Which of 11 crystals of space group P-6m2 has a mean nearest-neighbour distance of 2.587 Å, within 0.030 Å? We calculate the mean nearest-neighbour distance for one candidate at a time with SevenNet-0 in SevenNet 0.13.0. Each candidate comes with a known mean atomic mass, as listed below.

| candidate | mean atomic mass (u) |
|---|---|
| BaSrZr2Te6 | 117 |
| AlNi4Si | 48 |
| ZrHf4Al3 | 111 |
| Cd2AsF | 80 |
| VMnZnAl9 | 35 |
| Co3Ni5Ru2 | 67 |
| Ta2CO | 97 |
| NiCu2S3 | 47 |
| TaInS2 | 90 |
| Gd2GaAu2Bi | 165 |
| TiW2N3 | 76 |

For crystals of space group P-6m2, earlier results suggest that the mean nearest-neighbour distance is mostly larger where the mean atomic mass is higher. We let this guide the search.

Co3Ni5Ru2 goes first, with a mean nearest-neighbour distance of 2.492 Å.

Too low, so we move to a higher mean atomic mass and try TiW2N3 (76 u). Its result is 2.183 Å.

With TiW2N3, the result went away from the target, contrary to the rule of thumb. Clearly the mean atomic mass is not the whole story, but we continue. To bring the result up, we choose ZrHf4Al3, whose mean atomic mass is higher at 111 u. The calculation gives 3.041 Å.

The straight line through the last two results meets the target at a mean atomic mass of about 92 u, so TaInS2, with 90 u, comes next. It gives 2.589 Å.

The value agrees with the target within the tolerance, and the search is complete after four runs.